Question: which share of Pd replaced by Ru gives Ni2Pd3PtSi3 (Amm2) a density of states near the Fermi level of 0.67 states/eV per atom, to within 0.02 states/eV per atom? Runs with Quantum ESPRESSO at the PBE level settle it. Relaxation of the structures was done earlier with PBEsol. Runs are available only at 0, 33.3, 66.7 and 100 %.

A first calculation at 0 % yields 0.23 states/eV per atom. With the first run at an extreme setting and its value too low, the search can only continue to one side. 66.7 % gives 0.58 states/eV per atom. Still short of the target after the last step, we go further to 100 %, which yields 0.67 states/eV per atom. The target, 0.67 states/eV per atom, is met within tolerance, and the search ends.